# Crystals of three elements: matching a target elastic constant C44

Among 12 crystals of three elements, one with an elastic constant C44 of 40 GPa is sought. The tolerance is 3 GPa. Candidates are calculated one after the other with PBEsol in Quantum ESPRESSO 7.5. The table below shows the volume per atom for each candidate. These values come from earlier calculations.

```
candidate,volume per atom (Å³)
TiGaAu (half-Heusler),18.163
Mg2TeSe (R-3m),22.909
TiNiGe (half-Heusler),14.570
ScInO3 (R3m),12.698
NaYS2 (R-3m),22.101
Rb4HCl3 (P4/mmm),33.564
Hf2SN2 (P6_3/mmc),13.987
LiBiO3 (R3c),11.656
In3BSb4 (P-43m),29.635
AlInO3 (P6_3/mmc),10.883
MgAl2S4 (spinel),18.691
MgSiO3 (R-3),8.850
```

Earlier results for crystals of three elements show a trend. Those with a larger volume per atom mostly have a lower elastic constant C44. This guides the choice. The rule applies only to crystals of three elements.

The opening candidate is MgAl2S4, with a result of 55 GPa. That is too high. The next candidate has a larger volume per atom. It is Mg2TeSe, with a volume per atom of 22.909 Å³. It gives 39 GPa. It matches the target of 40 GPa. The search stops after two runs.